The question is which of 9 crystals of space group P-4m2 that contain bromine has a band gap equal to 1.22 eV to within 0.06 eV. Candidates are calculated one after another with PBE+D3(BJ), using VASP 6.6.1. The formation energy of each candidate, known from earlier calculations, is listed below.

\begin{tabular}{lr}
\hline
candidate & formation energy (eV/atom) \\
\hline
LiCuBr2 & -1.00 \\
HgIBr & -0.59 \\
CdHgI2Br2 & -0.73 \\
CuAgBr2 & -0.29 \\
LiAlBr4 & -1.18 \\
CdHgBr4 & -0.81 \\
CuAuBr2 & -0.10 \\
CuHgBr2 & -0.05 \\
MgHgBr4 & -1.12 \\
\hline
\end{tabular}

Among crystals of space group P-4m2 that contain bromine, a higher formation energy has mostly gone with a smaller band gap in earlier results. The next candidate is chosen on this basis. Candidate 1: MgHgBr4. Calculated band gap: 2.00 eV. The value is too high. HgIBr, with its higher formation energy of −0.59 eV/atom, is calculated next and yields 0.86 eV. A straight line through the last two results puts the target at a formation energy of about −0.76 eV/atom. Of the remaining candidates, CdHgI2Br2 (−0.73 eV/atom) comes nearest. It gives 1.22 eV. The search is complete: the crystal sought has been identified after three runs.